## Screening crystals that contain oxygen for a target bulk modulus

Which of 12 crystals that contain oxygen has a bulk modulus within 3.0 GPa of 92.8 GPa? Candidates are calculated one by one with SevenNet-l3i5 in SevenNet.

For each candidate, the formation energy from earlier calculations is given below.

| candidate | formation energy (eV/atom) |
|---|---|
| CaZnCd2O4 (P3m1) | -1.53 |
| TiSnPb2O6 (Fm-3m) | -1.83 |
| HfNbPb2O6 (R3m) | -2.22 |
| In2CdSiO6 (R-3) | -1.68 |
| Zn2Al2O5 (P6_3/mmc) | -2.24 |
| ScTaO4 (Pnc2) | -3.17 |
| MgZnGe2O6 (R3) | -1.84 |
| ZrHf2NbO8 (Amm2) | -3.13 |
| HfGeN2O (Cm) | -1.33 |
| MgGeO3 (Pnma) | -2.03 |
| Ba2TiSnO6 (Fm-3m) | -2.65 |
| LuYGe2O7 (C2) | -2.63 |

The candidates are crystals that contain oxygen. For such crystals that contain oxygen, earlier results link a higher formation energy with a lower bulk modulus in most cases. The choice relies on this link.

In2CdSiO6 is calculated first and gives 143.0 GPa. Above target. Next is HfGeN2O, chosen for its higher formation energy (-1.33 eV/atom), with the result 88.1 GPa. Joining the two most recent results by a straight line indicates a formation energy of about -1.36 eV/atom. Among those left, CaZnCd2O4 (-1.53 eV/atom) lies nearest and gives 93.7 GPa. The result matches the target of 92.8 GPa within the tolerance, so this crystal is the one sought.